Which share of As replaced by Bi gives BaPd2As2 (P4/mmm) a lattice parameter a of 4.3807 Å, within 0.0100 Å? Runs with r2SCAN in VASP settle it. Runs can be done only at 0, 25, 50, 75 and 100 %.

We start at 100 % and obtain 4.6430 Å.

The first run used an end setting of the range and its result was too high, so only settings on one side remain. The next is 50 %, which gives 4.4800 Å.

A straight line through the last two results points to roughly 20 %. We take 25 %, the nearest setting available, and get 4.4407 Å.

Right direction, too small a step. The next run is further on, at 0 %, and gives 4.3750 Å.

That meets the target 4.3807 Å within the tolerance. Search complete after four runs.

For exactly 4.3807 Å, interpolation between the runs suggests about 2.2 %.